**Locating a desired value of formation energy among crystals of four elements**

Among 11 crystals of four elements, a crystal with a formation energy of −2.1595 eV/atom, within 0.1000 eV/atom, was sought by calculating the formation energy of one candidate after another with PBEsol in VASP.

The mean nearest-neighbour distance of each candidate is known from earlier calculations and is listed in the following table.

```
candidate,structure,mean nearest-neighbour distance (Å)
Cd2GeSnAs4,Aem2,2.52
BaSrZnO3,Imm2,2.20
Ni5Pd3Si2Ge2,P3m1,2.39
BaTiFe2O6,R3,2.00
LuMgCuAs2,P3m1,2.57
Mn3Cu3Sb2P,P3m1,2.47
CaZn2SbP,P3m1,2.60
MgGaSe2I,P2/m,2.62
ZrHf2SiO8,R3m,2.04
CaLaAlO4,I4mm,2.04
Ba3LaTa3O12,R3m,2.09
```

The choice was guided by earlier results for crystals of four elements, in which a larger mean nearest-neighbour distance usually accompanied a higher formation energy.

The initial candidate, Cd2GeSnAs4, has a calculated formation energy of −0.0331 eV/atom. Since the value exceeds the target, the next candidate is Ba3LaTa3O12, whose mean nearest-neighbour distance is smaller at 2.09 Å. Its result is −3.1385 eV/atom. From the last two results, a linear estimate points to a mean nearest-neighbour distance of about 2.23 Å. Among the crystals not yet calculated, BaSrZnO3 lies nearest, at 2.20 Å, and gives −2.2132 eV/atom. Its result meets the target of −2.1595 eV/atom within the tolerance, which identifies it as the crystal sought.